### Finding the biaxial strain in the (100) plane that gives GeSnO4 (P2_1/c) a chosen in-plane stress

We want to know at which biaxial strain in the (100) plane the in-plane stress of GeSnO4 (P2_1/c) comes to 4.07 GPa, allowing a deviation of 0.40 GPa. Calculations with PET-OMat-S in UPET give the answer. You may choose only among -1.5, -0.75, +0.75 and +1.5 %, since no other settings can be run.

We start at -1.5 %. This gives -4.78 GPa. To correct a value that is too low, we use the fact that more stretching needs more tensile stress. This leads to -0.75 %, and the run gives -2.30 GPa. The last two runs define a straight line, which crosses the target at about +1.18 %. At +1.5 %, the nearest available setting, the result is 4.11 GPa. That is close enough to 4.07 GPa, and no further runs are needed.